Calculations with r2SCAN in the unnamed code are used to search 11 crystals of space group R-3m for a volume per atom of 22.7 Å³, within 0.8 Å³. One candidate is calculated at a time. Each candidate is listed below together with its known mean atomic mass.

| candidate | mean atomic mass (u) |
|---|---|
| SiC | 20 |
| BiTe | 168 |
| LuGaP2 | 77 |
| SbS | 77 |
| TiAl | 37 |
| Te | 128 |
| LaLuAs2 | 116 |
| ScAgTe2 | 102 |
| Mg | 24 |
| SrCaTe2 | 96 |
| Ti8C5 | 34 |

The selection relies on a trend seen in earlier results for crystals of space group R-3m: those with a higher mean atomic mass mostly have a larger volume per atom.

The search begins with SrCaTe2. Its volume per atom is calculated as 35.0 Å³. To lower the result, the next crystal has a lower mean atomic mass: Mg, at 24 u. Its calculation gives 22.7 Å³. The search is therefore complete, with this crystal as the result after two runs.